## Finding the pressure that gives ZnSiN2 (R3m) a chosen volume per atom

For ZnSiN2 (R3m) I look for the pressure at which the volume per atom comes to 10.00 Å³, within 0.04 Å³, using CHGNet 0.3.0+D3(BJ) calculations in the chgnet package. Runs are possible at 0, 5, 10 and 15 GPa, and at no other settings.

I begin at 0 GPa, which gives 10.50 Å³. The current result is too high. I use the fact that pressure lowers the volume per atom, so 5 GPa is the natural next step. It gives 10.28 Å³. From a straight line through the two latest points I estimate about 11.4 GPa. So I run at 10 GPa, the nearest setting available, and find 9.99 Å³. This is near enough to 10.00 Å³, and the search is finished.